Among 16 crystals that contain boron, one with a band gap of 0.905 eV (tolerance 0.100 eV) is wanted. Candidates are calculated singly with rVV10 in VASP.

Earlier calculations give the following values of mean nearest-neighbour distance for the candidates.

| candidate | structure | mean nearest-neighbour distance (Å) |
|---|---|---|
| BN | Fmm2 | 1.4525 |
| AlBN2 | C2/m | 1.5415 |
| GaB2N3 | R32 | 1.5465 |
| InBN2 | P-6m2 | 1.8875 |
| B4C | R-3m | 1.6211 |
| GaBAs2 | P-6m2 | 2.2120 |
| ScB2N3 | P-6m2 | 1.6788 |
| InHgB2C2 | P-3m1 | 2.0347 |
| AlB2Sb3 | P3m1 | 2.4274 |
| Ga2B2AsN3 | Pmm2 | 1.7297 |
| GaB2P3 | Imm2 | 2.0479 |
| BP | wurtzite | 1.9702 |
| BPO4 | I-4 | 1.4892 |
| GaB3Sb2N2 | Pmm2 | 1.7121 |
| B2SbN | P-6m2 | 1.9518 |
| AlB3As2N2 | Pmm2 | 1.6403 |

The choice of candidate follows a trend seen in earlier results for crystals that contain boron: a larger mean nearest-neighbour distance mostly comes with a smaller band gap. For InHgB2C2, the first candidate, the calculated band gap is 0.000 eV. The result is below the target. We move to a smaller mean nearest-neighbour distance and try InBN2 (1.8875 Å), which gives 0.000 eV. That is too low, so a crystal with a smaller mean nearest-neighbour distance comes next: Ga2B2AsN3, with a mean nearest-neighbour distance of 1.7297 Å. It gives 0.962 eV. This crystal meets the target of 0.905 eV within tolerance, so the search stops.